This section searches 12 crystals that contain oxygen for a mean nearest-neighbour distance of 2.08 Å, with a tolerance of 0.03 Å. The mean nearest-neighbour distance is calculated for each candidate in turn, with WC in SIESTA. The candidates and their known mean atomic mass are as follows:

```json
[
  {"candidate": "AlAgO2", "structure": "P6_3/mmc", "mean atomic mass (u)": 42},
  {"candidate": "Ba3HfTi2O9", "structure": "P-3m1", "mean atomic mass (u)": 55},
  {"candidate": "BaSrO2", "structure": "P-6m2", "mean atomic mass (u)": 64},
  {"candidate": "ZrO2", "structure": "I4_1/amd", "mean atomic mass (u)": 41},
  {"candidate": "Mg2Ge5SnO8", "structure": "Pm", "mean atomic mass (u)": 41},
  {"candidate": "BaCaZr2O6", "structure": "Amm2", "mean atomic mass (u)": 46},
  {"candidate": "ScAlIn2O6", "structure": "R3", "mean atomic mass (u)": 40},
  {"candidate": "ZrHfCd2O6", "structure": "P4/mmm", "mean atomic mass (u)": 59},
  {"candidate": "YAl3O6", "structure": "R3", "mean atomic mass (u)": 27},
  {"candidate": "CO2", "structure": "P4_12_12", "mean atomic mass (u)": 15},
  {"candidate": "NaSc2AuO4", "structure": "C2/m", "mean atomic mass (u)": 47},
  {"candidate": "Sr2SO", "structure": "Pmma", "mean atomic mass (u)": 56}
]
```

Among crystals that contain oxygen, a higher mean atomic mass has mostly gone with a larger mean nearest-neighbour distance in earlier results, and the search uses this as a guide.

The first candidate is ZrHfCd2O6, with a mean nearest-neighbour distance of 2.20 Å. Too high, so Ba3HfTi2O9 is tried next, with a lower mean atomic mass of 55 u. Its result is 2.16 Å. By a linear estimate from the last two results, the target lies near a mean atomic mass of 47 u. The closest remaining candidate is NaSc2AuO4 (47 u), which gives 2.06 Å. This is the crystal the search was looking for, found after three runs.